# Candidates from crystals with the Heusler structure for a required density

The task is to pick out, from 14 crystals with the Heusler structure, a crystal whose density is 6.98 g/cm³ within 0.30 g/cm³. Candidates are run one after another with LDA in Quantum ESPRESSO.

Candidates with their known mean atomic mass:

| candidate | mean atomic mass (u) |
|---|---|
| LiGa2Ru | 62 |
| YPd2Sn | 105 |
| TiInRh2 | 92 |
| Al2CuRh | 55 |
| YInAu2 | 149 |
| TaInNi2 | 103 |
| TiAlCu2 | 50 |
| HfAlPd2 | 105 |
| TaGaNi2 | 92 |
| AlRu2Mo | 81 |
| TaAlNi2 | 81 |
| TaNi2Pb | 126 |
| InAuPd2 | 131 |
| Li2CdPd | 58 |

Within crystals with the Heusler structure, earlier results suggest that a higher mean atomic mass mostly means a higher density. Candidates picked with that in mind.

1. First candidate: TiInRh2, density 10.29 g/cm³.
2. Result above target. Next candidate Al2CuRh, whose mean atomic mass of 55 u is lower. It gives 7.18 g/cm³.

This crystal meets the target of 6.98 g/cm³. Search ended after two runs.